### Selection from crystals of 5 elements by band gap

This search looked among 10 crystals of 5 elements for one with a band gap of 0.356 eV, within 0.080 eV, calculating one candidate after another with r2SCAN in the unnamed code.

Each candidate's formation energy, known from previous calculations, is shown in the table below.

\begin{tabular}{lr}
\hline
candidate & formation energy (eV/atom) \\
\hline
BaInBO3F2 (P-62c) & -2.93 \\
Cs4GeSnICl11 (Cm) & -1.68 \\
BaNb2Al2Pb3O12 (I4mm) & -2.56 \\
ScAlIn4As2N4 (P3m1) & -0.31 \\
GaIn2B3P3N3 (P31m) & -0.33 \\
BaLiBiTeO6 (F-43m) & -1.76 \\
YNbSiGeS8 (I-4m2) & -0.96 \\
In8Ge2Sb4SeS (Amm2) & -0.27 \\
BaSrTiPbO6 (Pmm2) & -2.64 \\
AlGa4Sb3AsP (Cm) & -0.32 \\
\hline
\end{tabular}

The choice was guided by earlier results for crystals of 5 elements, in which a higher formation energy mostly went with a smaller band gap.

The calculation for YNbSiGeS8, taken first, gave 0.845 eV.

The value was above the target. A higher formation energy was needed, and GaIn2B3P3N3, at −0.33 eV/atom, gave 0.312 eV.

This crystal met the target within the tolerance, so the search ended here.